# Number of layers needed for a given minimum direct gap in SnSeS (P3m1)

Which number of layers gives SnSeS (P3m1) a minimum direct gap of 1.720 eV, to within 0.040 eV? HSE06@PBE runs in GPAW settle this. The geometries come from a prior relaxation with PBE+D3(BJ). Runs are possible only at the following settings: 1, 2, 3 and 5 layers.

First run: 2 layers, giving 1.880 eV. This is too high, and one run does not show which way to go. A second run at 5 layers gives 1.297 eV. The target lies between the results at 2 layers and 5 layers, so the next run is at 3 layers. It gives 1.695 eV. That is within the tolerance. The search stops here, after three runs.